Which biaxial strain in the (10-10) plane gives HfSi4GeN8 (R3m) a band gap of 1.73 eV within 0.01 eV? Runs with optB88-vdW in CP2K answer this. Crystal structures relaxed with LDA before these calculations. The available settings are limited to -3, -2, -1 and 0 %.

At -2 %: 1.65 eV. Too low. One run does not show which way to go, so a second run at -3 %: 1.59 eV. A straight line through the last two results points to about -0.7 %. The nearest setting, -1 %, gives 1.71 eV. Right direction, not far enough. Next 0 %: 1.73 eV. The search is complete after four runs, as this result lies within tolerance.

All runs, in the order made:

| strain (%) | band gap (eV) |
|---|---|
| -2 | 1.65 |
| -3 | 1.59 |
| -1 | 1.71 |
| 0 | 1.73 |